**Lattice parameter b of YScAlN3 (Amm2) as a function of pressure**

At which pressure does the lattice parameter b of YScAlN3 (Amm2) reach 4.509 Å, within 0.004 Å? We answer this with calculations using r2SCAN in VASP 6.6.1. Runs can be done at 0, 4, 8 and 12 GPa, and at no other setting.

Run 1 is at 0 GPa and gives 4.564 Å. The next run uses 8 GPa and gives 4.510 Å. This choice follows from two facts: the value so far is too high, and pressure usually shortens the lattice parameters. This result is within the tolerance, and the search ends after two runs.